**Strain along [100] under uniaxial stress as a control of the mean nearest-neighbour distance in Ga4In2AsP5 (Cm)**

For Ga4In2AsP5 (Cm), we seek the strain along [100] under uniaxial stress giving a mean nearest-neighbour distance of 2.3683 Å, with a tolerance of 0.0010 Å, from PET-OMAD-S+D3(BJ) calculations carried out in UPET. Calculations are available only at -3.6, -2.4, -1.2 and 0 %.

The calculation at 0 %, the starting point, gives 2.3764 Å. It is known that stretching a crystal usually moves its atoms apart. As the result was too high, the search moved to -2.4 % and obtained 2.3654 Å. Since the results at -2.4 % and 0 % bracket the target, we run at -1.2 %, between the two, and obtain 2.3716 Å. Between -2.4 % and -1.2 %, two adjacent settings, the result passes through 2.3683 Å without either run falling within the tolerance. The search thus ends without a match. The nearest result, 2.3654 Å, belongs to -2.4 %, and interpolation places the target at about -1.8 %.